Adjusting the pressure to set the shortest interatomic distance of Nb (diamond)

For Nb (diamond), the question is which pressure brings the shortest interatomic distance to 2.501 Å, within 0.003 Å. Runs with PBEsol in the unnamed plane-wave code settle it. We are restricted to the settings -2, -1, 0, 0.3, 0.7, 1.5, 3, 5, 7.5 and 10 GPa, since these are the only ones for which calculations can be run.

At −2 GPa, the starting point, the result is 2.537 Å. The value so far is too high. Since pressure usually brings the atoms closer together, the next setting lies on the side that corrects this, and it is 0.3 GPa. It gives 2.511 Å. By a linear estimate from the two latest runs the target lies at about 1.18 GPa, so the next run is made at 1.5 GPa, the nearest setting available. It gives 2.499 Å. That is within the tolerance, and the search stops here.